Matching a desired band gap within a set of crystals that contain selenium

Which of 15 crystals that contain selenium has a band gap of 3.76 eV, within 0.10 eV? To find out, we calculate the band gap of one candidate after another with LDA in SIESTA 5.4.2. Each candidate's mean atomic mass, which is known beforehand, is given below.

```
candidate	structure	mean atomic mass (u)
BeSe	wurtzite	44
Cd5Te2SeS2	R3m	96
VPt3Se7S	P3m1	102
RuSe4	C2/m	83
Mg3CdTe3Se	Pmm2	81
BePbSeS	P3m1	82
Ga2In6Se5S3	Pm	82
Hg2SeS	R3m	128
MgSe	P6_3mc	52
ZnCd3Se4	I-42m	90
MgPb5Se2S4	Amm2	112
Ti2SeS	Imm2	52
AlAgSeS	Cc	61
AlGaCu2Se4	I-4	67
PtSe2	CdI2 type	118
```

Since earlier results for crystals that contain selenium show that a higher mean atomic mass mostly goes with a smaller band gap, the mean atomic mass serves as a guide in this search. A first calculation, for Hg2SeS, yields 0.00 eV. To bring the value up, we go to a lower mean atomic mass. The candidate BeSe, at 44 u, gives 3.73 eV. The search is complete after two runs, with this crystal as the result.